Tuning the band gap of Si3GeO8 (C2/m) by biaxial strain in the (100) plane

The target is a band gap of 3.41 eV for Si3GeO8 (C2/m), with a tolerance of 0.03 eV. The biaxial strain in the (100) plane is varied between runs, each calculated with LDA in SIESTA. Before these calculations, the structures were relaxed with PBEsol. At settings other than -1.5, -0.75, 0, +0.75 and +1.5 %, no runs could be done.

The first run, at 0 %, gives 3.68 eV.

This value is too high. Since a single run does not indicate in which direction to proceed, a second run is made at +1.5 %. It gives 3.41 eV.

This lies within the tolerance, and the search ends after two runs.